**Searching crystals that contain potassium for a chosen formation energy**

Among 11 crystals that contain potassium, one with a formation energy of −0.78 eV/atom is sought. The tolerance is 0.09 eV/atom. Calculations run one by one with Quantum ESPRESSO 7.5 and PBEsol. Earlier calculations provide the volume per atom for all candidates. The table gives them.

```
candidate  structure  volume per atom (Å³)
KInH2O2           Pm                12.523
KAlAgF5         Pmmm                15.026
KTiSe2           R3m                22.966
CsKPb2I6      P4/mmm                48.778
K5AgSe3        P-62m                35.560
KYHf2O6       P4/mmm                13.231
KNaHgTe2       P-4m2                36.345
K2TaNbO6          Pm                12.722
KV2HO6            R3                12.322
CsKPdF6        F-43m                18.171
KMgSb         P6_3mc                38.308
```

Earlier results for crystals that contain potassium show a trend. Those with a larger volume per atom mostly have a higher formation energy. This guides the choice of candidate.

The first candidate is KV2HO6. Its formation energy comes out as −2.03 eV/atom.

This is below the target. The next candidate should have a larger volume per atom. The choice is KTiSe2 (22.966 Å³), which gives −1.20 eV/atom.

A result that is too low calls for a larger volume per atom. The candidate KNaHgTe2 has 36.345 Å³. It yields −0.42 eV/atom.

The value is too high. The search moves to a smaller volume per atom. For K5AgSe3, with 35.560 Å³, the result is −0.83 eV/atom.

With this result the search is complete after four runs. This crystal is the answer.